The task is to find which of 12 crystals of space group Pm has a band gap of 1.31 eV, within 0.08 eV. We calculate the band gap one candidate at a time with PBEsol+D3(BJ) in SIESTA 5.4.2. The following table gives the formation energy of the candidates, taken from earlier calculations.

| candidate | formation energy (eV/atom) |
|---|---|
| In4TeSe2S | -0.432 |
| Al4Sb2AsP | -0.213 |
| Mg5CdTe6 | -0.661 |
| In4Sb2AsP | -0.054 |
| Si3Sn3N8 | -0.593 |
| SiSn5N8 | -0.149 |
| MgCd2Te3 | -0.393 |
| Si2GeSnO8 | -2.162 |
| Ga2In2TeSe3 | -0.416 |
| Si5SnN8 | -1.124 |
| MgCd5Te6 | -0.306 |
| Ga4Sb2AsP | -0.167 |

The choice draws on earlier results for crystals of space group Pm: where the formation energy is higher, the band gap is mostly smaller.

The first candidate is Si2GeSnO8, with a band gap of 2.01 eV. The result exceeds the target. We move to a higher formation energy and take Si5SnN8 (-1.124 eV/atom), which yields 2.85 eV. Against expectation, Si5SnN8 shifts the result away from the target. We conclude that formation energy alone does not control it and continue. To bring the value down, we pick a crystal with a higher formation energy, Ga4Sb2AsP at -0.167 eV/atom. It gives 0.25 eV. The linear estimate from the last two results points to a formation energy near -0.557 eV/atom. We take Si3Sn3N8 (-0.593 eV/atom), the nearest of those left, and get 1.29 eV. This crystal meets the target of 1.31 eV, so the search ends after four runs.